We look for a crystal among 12 crystals that contain chlorine whose band gap is 3.9 eV, within 0.1 eV. The band gap is calculated with HSE06@PBE, using GPAW 26.7.0, for one candidate after the other. The crystal structures were relaxed beforehand with r2SCAN, a different method from the one used for these calculations. Before the search begins, the mean atomic mass is known for every candidate. The table lists these values.

```
candidate               structure  mean atomic mass (u)
CsAsCl4                      Cmmm                 58.27
Cs6IClO2                    P-6m2                 99.18
Ga4Cl7                       R-3m                 47.91
Ba2Cl2O                      Cmmm                 72.31
CsCdBr2Cl                  P4/mmm                 88.12
Cs3RbLi2In2Cl12               R3m                 57.66
LuYCl3F3                     Fmm2                 53.40
La2Br3Cl3                     P-3                 77.99
Li2BrCl                     Fd-3m                 32.31
CsZnCl3          cubic perovskite                 60.93
K2GeSnCl6                      Pm                 48.22
MgCl2                      rutile                 31.74
```

In earlier results for crystals that contain chlorine, the mean atomic mass and the band gap mostly move in opposite directions, so a higher mean atomic mass points to a smaller band gap. This guides the choice. For Cs6IClO2, the first candidate, the calculated band gap is 3.2 eV. That is too low. Moving to a lower mean atomic mass, we take CsCdBr2Cl, whose mean atomic mass is 88.12 u. Its result is 2.0 eV. Here the rule of thumb fails: the result for CsCdBr2Cl lies further from the target. Other things besides the mean atomic mass matter, and we go on. Since the result is below the target, we look for a lower mean atomic mass. CsZnCl3, at 60.93 u, gives 2.7 eV. Since the result is below the target, we look for a lower mean atomic mass. Ga4Cl7, at 47.91 u, gives 4.0 eV. That is close enough to 3.9 eV, and the search among the crystals is complete.